We want the thickness of a film with (10-10) faces that brings the mean nearest-neighbour distance of Ta2NbC3 (P-3m1) to 2.044 Å, allowing 0.005 Å either way. Calculations with PBE in the unnamed plane-wave code settle this. We can only run the calculation at 5.5, 8.2, 11 and 13.7 Å.

Our first run is at 11 Å and gives 2.125 Å. The value is too high. With a single run we cannot yet tell the direction, so the next run is at 5.5 Å, which gives 2.047 Å. That is inside the tolerance for a target of 2.044 Å, so we stop after two runs.